# Selecting a crystal by lattice parameter a from crystals of the CsCl type

Of 10 crystals of the CsCl type, one is sought whose lattice parameter a comes to 3.6275 Å, within 0.0600 Å. Each candidate is calculated in turn with PET-OMat-S in UPET 0.3.1. For each candidate, the mean atomic mass is already available:

```json
[
  {"candidate": "PtSi", "mean atomic mass (u)": 111.6},
  {"candidate": "BaHg", "mean atomic mass (u)": 169.0},
  {"candidate": "CsH", "mean atomic mass (u)": 67.0},
  {"candidate": "NiCu", "mean atomic mass (u)": 61.1},
  {"candidate": "FeNi", "mean atomic mass (u)": 57.3},
  {"candidate": "CsI", "mean atomic mass (u)": 129.9},
  {"candidate": "AgRu", "mean atomic mass (u)": 104.5},
  {"candidate": "MnMo", "mean atomic mass (u)": 75.4},
  {"candidate": "PdSi", "mean atomic mass (u)": 67.3},
  {"candidate": "NiSi", "mean atomic mass (u)": 43.4}
]
```

For crystals of the CsCl type, earlier results link a higher mean atomic mass to a larger lattice parameter a in most cases. The choice of the next candidate follows this trend. For the first candidate, PdSi, the lattice parameter a comes out as 3.0564 Å. Too low, so the search moves to a higher mean atomic mass. The choice is PtSi, with 111.6 u, which gives 3.0749 Å. Since the value lies below the target, CsI is chosen next for its higher mean atomic mass of 129.9 u. It yields 4.6746 Å. No untried candidate has a mean atomic mass between 111.6 u and 129.9 u, the range in which the results and the search rule place the wanted crystal. The search therefore stops without a find. Of the crystals computed, PtSi came closest, at 3.0749 Å.